Which of 13 films that contain hafnium has an ionisation energy of 7.01 eV, within 0.10 eV? Ionisation energy is calculated for one candidate at a time with PBE in VASP.

Values of the mean nearest-neighbour distance, known from earlier calculations, are:

| candidate | crystal structure | film | mean nearest-neighbour distance (Å) |
|---|---|---|---|
| Y2HfO5(001) | Cmcm | 5.4 Å | 2.076 |
| HfO2(100) | C2/m | 6.3 Å | 1.976 |
| Sr2ZrHfO6(100) | I4/m | 5.8 Å | 2.098 |
| Zr3Hf2O10(100) | – | 9 Å, Hf at the surface | 2.058 |
| HfSiC2(10-10) | P6_3mc | 8.8 Å | 1.945 |
| HfPtSi(110) | half-Heusler | 8.6 Å | 2.548 |
| ZrHfTi2O8(100) | I-4m2 | 3.4 Å | 1.870 |
| HfSiO4(010) | Cmmm | 13.1 Å | 1.857 |
| HfGeO4(001) | I4_1/a | 10.6 Å | 1.848 |
| Hf2P2S(10-11) | P-3m1 | 6.2 Å | 2.457 |
| HfAl2CdO6(11-20) | P-3m1 | 5.1 Å | 1.865 |
| HfC(110) | zinc blende | 10.7 Å | 2.132 |
| HfSnO4(100) | C2/m | 10.5 Å | 2.062 |

For films that contain hafnium, earlier results indicate that the ionisation energy is mostly lower where the mean nearest-neighbour distance is larger. Candidates are selected accordingly.

1. For HfSnO4(100), the first candidate, the calculation gives 5.97 eV.
2. Too low. Next candidate with a smaller mean nearest-neighbour distance: ZrHfTi2O8(100) (1.870 Å), result 7.01 eV.

Search complete: this crystal meets 7.01 eV.